For K2S (antifluorite), the strain along [111] under uniaxial stress is sought at which the volume per atom comes to 33.136 Å³ within 0.020 Å³. The runs use PBEsol in VASP. Calculations are available only at the following settings: 0, +1, +2 and +3 %.

The search begins at 0 %, with a result of 33.003 Å³. The value so far is too low. Since stretching a crystal usually gives it more volume, the next run uses +2 %, which gives 33.263 Å³. A linear estimate from the last two runs points to about +1.0 %. The closest setting available is +1 %, which gives 33.131 Å³. With this value inside the tolerance, the search is complete after three runs.